### The hunt through crystals of three elements for a given elastic constant C44

To find which of 13 crystals of three elements reaches an elastic constant C44 of 24.6 GPa, to within 4.0 GPa, the candidates go through PET-MAD-S 1.6 calculations in UPET 0.3.1 one at a time.

The table shows the mean nearest-neighbour distance for every candidate, taken from earlier calculations.

```
candidate	mean nearest-neighbour distance (Å)
Sr3GeSe4 (Pm-3m)	3.076
TiVGe2 (R-3m)	2.510
Y2MgSb2 (P4/mbm)	3.044
Al2InBi3 (P3m1)	2.781
TiInRu2 (P4/mmm)	2.688
BaClF (P4/nmm)	2.845
GaAl3As4 (P-43m)	2.458
KAsTe2 (P4/mbm)	2.993
KNaI2 (R-3m)	3.318
W2MoN3 (P-62m)	2.178
KBa6Sc (P-6m2)	4.194
Hf4CN3 (Pm-3m)	2.280
TaSF2 (P4/mmm)	2.110
```

A pattern from earlier results for crystals of three elements helps here: those whose mean nearest-neighbour distance is larger mostly have an elastic constant C44 that is lower.

The search starts with KBa6Sc, whose elastic constant C44 turns out to be 0.9 GPa.

The value is below the target, so the next choice is KNaI2, with a smaller mean nearest-neighbour distance of 3.318 Å, and it gives 11.7 GPa.

The last two results, taken along a straight line, suggest a mean nearest-neighbour distance of about 2.272 Å. Among the remaining candidates, Hf4CN3 with 2.280 Å lies closest. Its result is 118.3 GPa.

If the last two results are joined by a straight line, the target falls at a mean nearest-neighbour distance of roughly 3.192 Å. Of the remaining crystals, Sr3GeSe4 (3.076 Å) is nearest, and it yields 22.3 GPa.

That is close enough to the target to end the search, after four runs, with this crystal.